Using PBE in CP2K, we calculate the Fermi velocity of MgAg (CsCl type) at several values of the biaxial strain in the (001) plane until it reaches 13.249 ×10⁵ m/s, within 0.007 ×10⁵ m/s. Calculations are available only at -1.5, 0, +1.5 and +3 %, so the answer has to be chosen from among these settings.

Starting at −1.5 %, the result is 13.398 ×10⁵ m/s.

We started at one end of the available settings, and the value there is too high. Only the settings on the opposite side can help, so the next run uses 0 % and yields 13.362 ×10⁵ m/s.

The last step went the right way but not far enough, so the next run is at +1.5 %, further on. It gives 13.283 ×10⁵ m/s.

This moved towards the target but fell short, so we go further, to +3 %, and obtain 13.252 ×10⁵ m/s.

That is close enough to the target, and the search is complete after four runs.